For BaF2 (fluorite) we are looking for the pressure that gives a density of 5.8 g/cm³, with a tolerance of 0.1 g/cm³. The calculations use PBEsol+D3 in SIESTA. Keep in mind that runs are possible only at 0, 4, 8 and 12 GPa, and at no other setting.

The first run is at 4 GPa, and it gives 5.4 g/cm³.

The value so far is too low. We know that pressure raises the density, so the next setting should be on the side this points to. That is 12 GPa, and it gives 5.8 g/cm³. This result is close enough to the target of 5.8 g/cm³, which ends the search.